## Selecting from crystals that contain tungsten by minimum direct gap

We seek, among 10 crystals that contain tungsten, one with a minimum direct gap of 0.962 eV (tolerance 0.030 eV). Candidates are calculated one by one with LDA in FLEUR MaX-R8.1. The crystal structures had previously been relaxed with r2SCAN+rVV10.

The candidates are listed below with their mean atomic mass, which is known beforehand.

```
candidate  structure  mean atomic mass (u)
WMo3Te8         Pmm2                   124
WTe2        P6_3/mmc                   146
WO2         P6_3/mmc                    72
WS2              R3m                    83
WMoTeSe3       P-3m1                   107
WTe2             R3m                   146
WMo3Te8         Imm2                   124
WSe2        P6_3/mmc                   114
WMo3S8          Pmm2                    61
WS2         P6_3/mmc                    83
```

For crystals that contain tungsten, earlier results show the minimum direct gap is mostly smaller where the mean atomic mass is higher. That points the way.

The first candidate is WMo3S8. Its minimum direct gap comes out at 1.496 eV.

The value is too high. Moving to a higher mean atomic mass, WMoTeSe3 (107 u) gives 1.093 eV.

The result is too high, so a crystal with a higher mean atomic mass comes next: WSe2, with a mean atomic mass of 114 u. It gives 1.470 eV.

WSe2 does not follow the rule of thumb: its result lies further from the target. Other factors besides the mean atomic mass matter, and we continue. Since the value exceeds the target, we choose a higher mean atomic mass: WTe2 (P6_3/mmc) (146 u), which gives 0.964 eV.

We have found the crystal matching 0.962 eV, after four runs.